The target is a minimum direct gap of 2.3 eV, with a tolerance of 0.1 eV, and the candidates are 9 crystals of three elements. Their minimum direct gap is calculated one by one with r2SCAN+D4 in VASP. The geometries were taken from an earlier relaxation with HSE06. The following table gives the mean atomic mass of each candidate, which is known beforehand.

```json
[
  {"candidate": "AlAgSe2", "structure": "I-42d", "mean atomic mass (u)": 73.20},
  {"candidate": "SrCaF4", "structure": "P4/mmm", "mean atomic mass (u)": 33.95},
  {"candidate": "CaZnO2", "structure": "R-3m", "mean atomic mass (u)": 34.36},
  {"candidate": "LaLuO3", "structure": "Pnma", "mean atomic mass (u)": 72.38},
  {"candidate": "BaBiO3", "structure": "R-3", "mean atomic mass (u)": 78.86},
  {"candidate": "Ba2SrS3", "structure": "Immm", "mean atomic mass (u)": 76.41},
  {"candidate": "SrZnO2", "structure": "R-3m", "mean atomic mass (u)": 46.25},
  {"candidate": "LaLuS3", "structure": "Pnma", "mean atomic mass (u)": 82.01},
  {"candidate": "LaLuSe3", "structure": "Pnma", "mean atomic mass (u)": 110.16}
]
```

The choice was guided by a trend seen in earlier results for crystals of three elements, namely that a higher mean atomic mass mostly comes with a smaller minimum direct gap.

1. The first candidate is LaLuS3, and its minimum direct gap comes out as 2.7 eV.
2. With the result too high, LaLuSe3 is chosen next for its higher mean atomic mass of 110.16 u. It gives 2.3 eV.

This crystal therefore meets the target of 2.3 eV, and no further candidates need to be examined.